# Setting the biaxial strain in the (11-20) plane for a target strain normal to the plane in AlGaO3 (R3m)

For AlGaO3 (R3m), the goal is a strain normal to the plane of −0.6 %, with a tolerance of 0.1 %. The setting to vary is the biaxial strain in the (11-20) plane, and each run is a PBEsol calculation in VASP. The available runs cover -1.6, -0.8, +0.8 and +1.6 % and nothing in between.

At −0.8 %, the first calculation yields 0.7 %.
So far the result is too high, and a crystal that is stretched in a plane usually gets thinner across it. That points the search toward +1.6 %, where the value becomes −1.3 %.
The last two results, joined by a straight line, suggest about +0.76 %. At +0.8 %, the nearest setting on offer, the value is −0.7 %.
With the target reached within the tolerance, no further runs are needed. In total the search took three runs.